### Mean nearest-neighbour distance of TaW2Mo3N6 (P3m1) as a function of biaxial strain in the (11-20) plane

At which biaxial strain in the (11-20) plane does the mean nearest-neighbour distance of TaW2Mo3N6 (P3m1) come to 2.002 Å, within a tolerance of 0.001 Å? This is established through calculations with PBE using CP2K 2026.2. Only the settings -0.75, 0, +0.75 and +1.5 % are accessible to calculation.

The first run, at 0 %, gives 1.981 Å. The result so far is too low. The relation that stretching a crystal usually moves its atoms apart determines the side on which the search continues, and the calculation at +1.5 % yields 2.002 Å. This value lies within the tolerance, and the search concludes.